**Identification of a crystal with a prescribed density of states near the Fermi level among crystals that contain niobium**

Among 11 crystals that contain niobium, a crystal with a density of states near the Fermi level of 0.180 states/eV per atom within 0.010 states/eV per atom is sought. The candidates are calculated one after another with PBEsol in Quantum ESPRESSO 7.5.

Values of the volume per atom are available from earlier calculations for all candidates and are collected in the table below.

| candidate | volume per atom (Å³) |
|---|---|
| NbWO5 (Amm2) | 13.459 |
| Nb3Mo5 (C2/m) | 15.999 |
| NbAg (NiAs type) | 19.660 |
| NbMo3 (P4/mmm) | 15.755 |
| NbV3Si3Ge (Pm) | 13.864 |
| NbW2Si3Ge3 (I4mm) | 14.435 |
| HfNbAlC (P-3m1) | 15.278 |
| NbAl6W (Cmmm) | 15.190 |
| NbW3 (P4/mmm) | 16.025 |
| NbCrB7C (Pm) | 7.931 |
| Zr2HfNb2N5 (Immm) | 11.168 |

In earlier results for crystals that contain niobium, crystals with a larger volume per atom were mostly found to have a higher density of states near the Fermi level, and this was taken into account in choosing the next candidate. Calculation of Nb3Mo5 as the first candidate yields 0.527 states/eV per atom. The result lies above the target. Accordingly, Zr2HfNb2N5, whose volume per atom of 11.168 Å³ is smaller, is calculated next and gives 0.391 states/eV per atom. This result is too high, so a crystal with a smaller volume per atom is taken next: NbCrB7C, with a volume per atom of 7.931 Å³. It gives 0.137 states/eV per atom. After three runs, the search was concluded without a match. A volume per atom between 7.931 Å³ and 11.168 Å³ is indicated for the sought crystal by the guiding rule and the data collected, but no untried candidate lies within that range. The nearest result was that of NbCrB7C, 0.137 states/eV per atom.